## Finding a crystal with a chosen density among crystals of space group R3m

The question here is which of 14 crystals of space group R3m has a density of 9.82 g/cm³, within 0.09 g/cm³. The density is calculated one candidate at a time with LDA in SIESTA.

Known values of the mean atomic mass for the candidates are collected in this table.

| candidate | mean atomic mass (u) |
|---|---|
| AlGaIn2As4 | 78 |
| AlGaIn2N4 | 48 |
| SnSb2Te2Se2 | 111 |
| NiAsO3 | 36 |
| MgZrNi2Sb2 | 79 |
| ZnInBiTe | 129 |
| WTeSe | 130 |
| ZnSnAs2 | 83 |
| GeTe | 100 |
| NbVSiC | 46 |
| AlGaIn3N5 | 51 |
| Ge2TeS | 76 |
| Y2Pd2SiTe | 91 |
| AlGaIn2P4 | 56 |

Earlier results for crystals of space group R3m show that those with a higher mean atomic mass mostly have a higher density. This guides the choice of the next candidate.

1. Starting with Y2Pd2SiTe, we obtain a density of 7.03 g/cm³.
2. The result lies below the target. We therefore move to a higher mean atomic mass and calculate WTeSe (130 u), which yields 9.83 g/cm³.

Since this is within the tolerance of the target, no further crystals need to be examined.